The aim is to find the biaxial strain in the (001) plane that gives CoRu (Pm) a volume per atom of 12.38 Å³, to within 0.02 Å³. We run calculations with SevenNet-l3i5 in SevenNet to find it. Only the following settings are possible for the runs: -0.75, 0, +0.75 and +1.5 %.

We begin with a run at +0.75 %. It gives 12.50 Å³. The value so far is too high. We know that stretching a crystal usually gives it more volume. So the next run used -0.75 %. It gave 12.26 Å³. The last two runs give a linear estimate of about 0.00 %. The nearest available setting is 0 %. It gives 12.38 Å³. So the target of 12.38 Å³ is met within the tolerance. It took three runs.